### Worked example: the biaxial strain in the (0001) plane at which AlIn4P5 (R3m) reaches a given mean nearest-neighbour distance

At what biaxial strain in the (0001) plane does the mean nearest-neighbour distance of AlIn4P5 (R3m) reach 2.4946 Å, to within 0.0020 Å? We answer this with calculations using PBE in VASP. We are restricted to the settings -3, -2, -1 and 0 %, since runs are possible at these and at no others.

At 0 % the calculation gives 2.5137 Å.

As the current value is too high and stretching a crystal usually moves its atoms apart, the search moves to -2 %. This gives 2.4905 Å.

The runs at -2 % and 0 % bracket the target. A run at -1 %, inside that interval, yields 2.5019 Å.

The search therefore ends without a setting that satisfies the tolerance. Settings -2 % and -1 % are neighbours and their results bracket 2.4946 Å, yet both miss it by too much. The best we can offer is -2 %, with 2.4905 Å, and a linear estimate puts the target at about -1.6 %.